At which biaxial strain in the (001) plane does the minimum direct gap of Zn2SiGeN4 (Pc) reach 2.59 eV, within 0.01 eV? We answer this with PBEsol calculations in GPAW 26.7.0. Runs are restricted to 0, +0.75, +1.5 and +2.25 %, and no other settings can be requested.

Starting at 0 %, the result is 2.75 eV. +0.75 % is tried next and gives 2.69 eV. It was the only direction left, because the first run used an extreme setting and its value was too high. From a linear estimate the target lies at about +2.00 %. Running at the nearest setting, +2.25 %, yields 2.46 eV. A straight line through the two latest runs hits the target near +1.40 %, so the next run is at +1.5 %. It gives 2.58 eV. This meets the target of 2.59 eV within tolerance, and the search ends after four runs in total.

The table below lists all runs described above, in the order in which they were made.

| strain (%) | minimum direct gap (eV) |
|---|---|
| 0 | 2.75 |
| 0.75 | 2.69 |
| 2.25 | 2.46 |
| 1.5 | 2.58 |